The aim is to find, among 10 crystals that contain phosphorus, one whose minimum direct gap equals 2.37 eV within 0.05 eV. Candidates are calculated one at a time with HSE06, using PySCF. All structures used here were relaxed beforehand with PBEsol.

The table below gives the known mean atomic mass for every candidate.

| candidate | structure | mean atomic mass (u) |
|---|---|---|
| Al4AsP3 | P3m1 | 34.47 |
| Al2SbP | P-4m2 | 51.67 |
| GaAlP2 | Pmc2_1 | 39.66 |
| AlIn2P3 | P3m1 | 58.26 |
| Ga4SbAs2P | Pmm2 | 72.68 |
| GaInP2 | P-4m2 | 61.62 |
| In4SbAsP2 | P-4m2 | 89.74 |
| AlIn2As2P | P3m1 | 72.91 |
| Ga4As3P | Amm2 | 66.83 |
| Al3SbP2 | P3m1 | 44.11 |

For crystals that contain phosphorus, earlier results indicate that the minimum direct gap is mostly smaller where the mean atomic mass is higher. This trend guides the search.

For GaInP2, the first candidate, the minimum direct gap comes out as 1.70 eV. To raise the result, we select GaAlP2, with a lower mean atomic mass of 39.66 u. Its value is 2.37 eV. The search is thus complete after two runs, with this crystal as the result.